Which of 9 crystals of three elements has a maximum zone-centre phonon frequency without LO shift of 257.44 cm⁻¹, within 10.00 cm⁻¹? Runs with PBEsol in the unnamed plane-wave code test one candidate at a time.

The mean nearest-neighbour distance of every candidate is known from earlier calculations:

\begin{tabular}{lrr}
\hline
candidate & structure & mean nearest-neighbour distance (Å) \\
\hline
In6PN5 & P3m1 & 2.19 \\
Ti3In3Ir2 & P-62m & 2.73 \\
MgGeAs2 & I-42d & 2.48 \\
Al2Ga3N5 & Imm2 & 1.91 \\
Ga3In2As5 & R3m & 2.50 \\
CdHg3Te4 & P-4m2 & 2.82 \\
Ce3SnO8 & C2/m & 2.26 \\
Ti3NbN4 & P4/mmm & 2.09 \\
MnFe2Ni9 & P-3m1 & 2.46 \\
\hline
\end{tabular}

Earlier results for crystals of three elements show a trend. Those with a larger mean nearest-neighbour distance mostly have a lower maximum zone-centre phonon frequency without LO shift. This guides the choice of candidates.

The search starts with MgGeAs2. Result: 287.65 cm⁻¹. Too high. So the next candidate has a larger mean nearest-neighbour distance. This is Ga3In2As5, at 2.50 Å. Result: 260.77 cm⁻¹. This crystal is the one sought. The search ends.